We search 10 crystals that contain tellurium for a density of 7.678 g/cm³ within 0.100 g/cm³, computing one candidate at a time with PET-OMAD-S in UPET.

Here is the known mean atomic mass of each candidate.

```
candidate          mean atomic mass (u)
Ca4Te3Se (Pm-3m)                  77.76
MgZn2Te2Se (Imm2)                 81.54
MgZn3Hg2Te6 (Cm)                 115.60
Zn2Cd4TeS5 (P3m1)                 72.36
Ca2TeS (P4/mmm)                   59.95
Hg2PbTe2Se (Imm2)                157.09
GaAgTeSe (Cc)                     96.04
AgTeSe2 (I4/mmm)                  98.35
CdPbTe2 (P4/mmm)                 143.70
La2PTe (P4/mmm)                  109.10
```

We pick candidates with a simple rule that holds for crystals that contain tellurium: a higher mean atomic mass usually comes with a higher density.

The search begins with Ca4Te3Se. The calculation yields a density of 4.344 g/cm³. That is too low, so the next candidate has a higher mean atomic mass: CdPbTe2, with 143.70 u. It gives 7.871 g/cm³. That is too high, so the next candidate has a lower mean atomic mass: MgZn3Hg2Te6, with 115.60 u. It gives 6.197 g/cm³. The search ends here without a match. The results so far and the rule that guides the search place the mean atomic mass of the wanted crystal between 115.60 u and 143.70 u, but none of the untried candidates lies in that range. The closest result is that of CdPbTe2, at 7.871 g/cm³.